# Dependence of the volume per atom of Nb2Co2SiGe (P-4m2) on strain along [001] under uniaxial stress

Calculations with HSE06 in VASP locate the strain along [001] under uniaxial stress that brings the volume per atom of Nb2Co2SiGe (P-4m2) to 14.56 Å³, within 0.02 Å³. The computed data cover only the settings -2.4, -1.2, 0, +1.2 and +2.4 %.

The first run, at +1.2 %, gives 14.72 Å³. With the current value too high, the search moves to 0 %, because stretching a crystal usually gives it more volume. This setting gives 14.63 Å³.

A linear estimate places the target at about -0.9 %. The run at the nearest setting, -1.2 %, yields 14.55 Å³. The target of 14.56 Å³ is thus met within the tolerance.